For VPt3 (I4/mmm), the strain along [110] under uniaxial stress is sought at which the density equals 18.46 g/cm³ to within 0.01 g/cm³. The calculations use PBEsol in GPAW 26.7.0. Only the settings -3, -2, -1 and 0 % are available for runs.

The first run, at 0 %, gives 18.29 g/cm³.

It is known that stretching a crystal usually lowers its density. With the current value too low, this points to -2 % as the next setting, which gives 18.45 g/cm³. This is within the tolerance, and the search ends here.